Among 14 crystals that contain antimony, one with a maximum atomic spin moment of 2.21 μB is sought. The tolerance is 0.10 μB. Calculations run one by one with SIESTA and PBE. Relaxation of the structures was done separately, with PBEsol.

The following table shows the density of states near the Fermi level for each candidate. The values come from earlier calculations.

| candidate | DOS within 0.2 eV of the Fermi level (states/eV per atom) |
|---|---|
| Mn2NiAuSb2 (R3m) | 0.2 |
| MnNi2Sb (Heusler) | 0.5 |
| CrSb2 (Pnnm) | 0.6 |
| MnPtSb (half-Heusler) | 0.3 |
| MnNiSb (half-Heusler) | 0.2 |
| FeNiSbCl (P3m1) | 0.7 |
| MnCoSb (half-Heusler) | 0.5 |
| SrVSb2 (I4/mmm) | 0.6 |
| LaRu2SbO6 (R32) | 0.5 |
| FeNiSbI (P3m1) | 1.1 |
| MnFeSb2O6 (R3) | 0.5 |
| Mn2NiCuSb2 (R3m) | 0.3 |
| FeSb2 (I4/mcm) | 0.8 |
| Co3Ag3Sb2 (P4mm) | 1.0 |

This search draws on earlier results for crystals that contain antimony. In those, the maximum atomic spin moment was mostly smaller when the density of states near the Fermi level was higher. The next candidate is chosen accordingly.

Candidate one is FeSb2. The calculated value is 1.73 μB. This is below the target. The next candidate should have a lower density of states near the Fermi level. The choice is CrSb2 (0.6 states/eV per atom), which gives 2.22 μB. This crystal is the one that was looked for.